Picking a crystal by Young's modulus among crystals of space group Pmm2

Task: among 9 crystals of space group Pmm2, find one with a Young's modulus of 157 GPa, within 10 GPa. Each candidate is calculated separately with SevenNet-0 in SevenNet 0.13.0.

Before starting, look at the mean nearest-neighbour distance of the candidates, which earlier calculations provide:

```
candidate    mean nearest-neighbour distance (Å)
BaCaHf2O6                                  2.172
HfMoN2                                     2.214
Ti2TaNbN4                                  2.155
TiMoN2                                     2.151
AlGa3Sb2As2                                2.557
CrMoN2                                     2.074
NiCu5Sn2                                   2.623
ZrMoN2                                     2.228
TaW2MoC4                                   2.207
```

To pick the next candidate, we use a trend seen in earlier results for crystals of space group Pmm2: a larger mean nearest-neighbour distance mostly comes with a lower Young's modulus.

Starting with Ti2TaNbN4, the result is 303 GPa. That is too high, so the next candidate should have a larger mean nearest-neighbour distance: AlGa3Sb2As2, with 2.557 Å. It gives 51 GPa. With the value below the target, ZrMoN2 is chosen for its smaller mean nearest-neighbour distance of 2.228 Å. It yields 291 GPa. Here the search comes to an end without finding a suitable crystal. Based on the results and on the rule used to choose candidates, a mean nearest-neighbour distance between 2.228 Å and 2.557 Å would be needed, but none of the untried candidates has one. For reference, the closest result was for AlGa3Sb2As2, at 51 GPa.